Problem: at which pressure does the shortest interatomic distance of BiAu2 (cubic Laves) reach 2.797 Å, within 0.002 Å? Calculations with PBEsol in the unnamed code answer this. Only the following settings are available for calculation: -2, -1, 0, 0.3, 0.7, 1.5, 3, 5, 7.5 and 10 GPa.

First run: 0 GPa, result 2.809 Å. The current result is too high. It is known that pressure usually brings the atoms closer together. The search therefore moves to 3 GPa, which yields 2.787 Å. A line through the last two points meets the target at about 1.64 GPa. The run at 1.5 GPa, the nearest setting, yields 2.798 Å. The result lies within the tolerance, and the search stops here, after three runs.